The question was at which biaxial strain in the (10-10) plane the volume per atom of Y2AlAuTe5 (P3m1) reaches 30.323 Å³, within 0.050 Å³. I answered it with rev-vdW-DF2 calculations in VASP 6.6.1. Only 0, +0.8, +1.6 and +2.4 % are available as settings for these runs.

The run at +0.8 % came first, with 29.983 Å³. With the current value too low, and given that stretching a crystal usually gives it more volume, the sensible next step was +2.4 %. It produced 30.735 Å³. From a linear estimate through the last two runs, the target should be at about +1.52 %. At +1.6 %, the nearest available setting, the result was 30.343 Å³. With that, the target of 30.323 Å³ is met within the tolerance, and the search is done.